# Selecting from crystals of two elements by band gap

Among 10 crystals of two elements, a crystal with a band gap of 3.251 eV, within 0.100 eV, is sought. The candidates are calculated individually with B3PW91 in PySCF. Prior to these calculations, all structures were relaxed using rev-vdW-DF2. Known values of mean atomic mass for the candidates are listed in the following table.

```
candidate         mean atomic mass (u)
GeSe (Pnma)                      75.80
BN (P6_3/mmc)                    12.41
WTe2 (P6_3/mmc)                 146.35
MoTe2 (P6_3/mmc)                117.05
BAs (P6_3/mmc)                   42.87
SnS (Pnma)                       75.38
AlN (P-6m2)                      20.49
BN (P-6m2)                       12.41
GaN (P-6m2)                      41.87
SnSe (Pnma)                      98.84
```

Earlier results for crystals of two elements show that those with a higher mean atomic mass mostly have a smaller band gap. This relation guides the choice of the next candidate. WTe2 is calculated first. Its band gap is 1.721 eV. The result is too low, so a crystal with a lower mean atomic mass is taken next: SnSe, with a mean atomic mass of 98.84 u. It gives 1.543 eV. SnSe does not follow the expected trend: its result lies further from the target. This shows that mean atomic mass is not all that counts. The search continues. Since the value falls short of the target, the next candidate has a lower mean atomic mass. This is BAs (42.87 u), which yields 0.000 eV. For BAs, the result departs from the target despite the trend, which indicates that factors other than mean atomic mass play a part. The search goes on. Being too low, the last result points to a lower mean atomic mass. BN (P6_3/mmc), with 12.41 u, is calculated next and gives 5.188 eV. A straight line through the last two results puts the target at a mean atomic mass of about 23.78 u. Of the remaining candidates, AlN comes closest (20.49 u), and it gives 3.274 eV. AlN meets the target with 3.274 eV, after five runs.